The task is to find the strain along [11-20] under uniaxial stress at which AlNi2 (P-3m1) has a volume per atom of 11.275 Å³. A deviation of 0.006 Å³ is allowed. Each run is a calculation with r2SCAN, done in the unnamed plane-wave code. The allowed settings are 0, +1.5, +3 and +4.5 %. We cannot run a calculation at any other setting.

First, a run at 0 %. This gives 11.217 Å³.

The value so far is too low. We know that stretching a crystal usually gives it more volume. So the next setting is +1.5 %, on the side this points to. It gives 11.226 Å³.

This is closer, but the target is not yet reached. We go further, to +3 %. There we get 11.271 Å³.

This meets the target of 11.275 Å³ within the tolerance. The search took three runs.